Cs2AgBiBr6 (Fm-3m): refractive index against pressure

Which pressure gives Cs2AgBiBr6 (Fm-3m) a refractive index of 2.44, to within 0.01? Calculations with PBEsol in VASP are used to find out. Consider only 0, 1.5, 3 and 4.5 GPa, since runs at any other setting are not possible here.

Start with 0 GPa. The result is 2.34. The first value is too low, and it was obtained at an end of the range. Only one direction is left. Setting 1.5 GPa gives 2.39.

A straight line through the last two runs reaches the target at about 3.0 GPa. The nearest available setting is 3 GPa, which gives 2.44. Since this agrees with the target 2.44 within the tolerance, the search stops here.